The question addressed here is at which strain along [0001] under uniaxial stress the uniaxial stress of Si5Ge (P-3m1) reaches -0.81 GPa, within 0.10 GPa, and calculations with the chgnet package at the CHGNet 0.3.0 level are used to answer it. It should be kept in mind that the available settings are limited to -2, -1, +1 and +2 %.

Starting at -2 %, one obtains -1.54 GPa. The result so far was too low, and since more stretching needs more tensile stress, the next run used +1 %, which gave 0.86 GPa. Linear estimation from the two most recent results places the target near -1.1 %. The closest setting on offer is -1 %, where the result is -0.81 GPa. The result is therefore close enough to the target, and the search concluded after three runs.

Each of the calculations discussed above is listed in the table that follows, in the order in which it was run.

| strain (%) | uniaxial stress (GPa) |
|---|---|
| -2 | -1.54 |
| 1 | 0.86 |
| -1 | -0.81 |